Screening crystals that contain tantalum by density of states near the Fermi level

Goal: find which of 10 crystals that contain tantalum has a density of states near the Fermi level of 0.527 states/eV per atom, within 0.040 states/eV per atom. We calculate the density of states near the Fermi level one candidate at a time with AM05 in VASP. The structures used here were relaxed with r2SCAN first. For guidance, the mean atomic mass of each candidate, already known:

```
candidate,structure,mean atomic mass (u)
TaNbP2,P3m1,84
Ti2TaAl2W3,C2,110
Ta4PtSnC4,P3m1,109
KSrTaNbO6,F-43m,50
ZrTaNb2N4,P-6m2,64
TaNbCN,P3m1,75
TaNbCo2Ru2,Imm2,99
TaNbAs2,P3m1,106
TaWMo2N4,Pmm2,77
TaNbN2,P3m1,75
```

For crystals that contain tantalum, past results show mean atomic mass and density of states near the Fermi level mostly rising together: a higher mean atomic mass, a higher density of states near the Fermi level. That steers the search.

We started with KSrTaNbO6. Its density of states near the Fermi level comes out at 0.170 states/eV per atom. Below target. Next is ZrTaNb2N4, with a higher mean atomic mass (64 u). Result: 0.223 states/eV per atom. That falls short. Trying a higher mean atomic mass with TaWMo2N4 (77 u) gives 0.473 states/eV per atom. A straight line through the last two results puts the target at a mean atomic mass of about 80 u. Of those left, TaNbP2 (84 u) is closest, and it gives 0.534 states/eV per atom. So this crystal is the one the search was after. Done after four runs.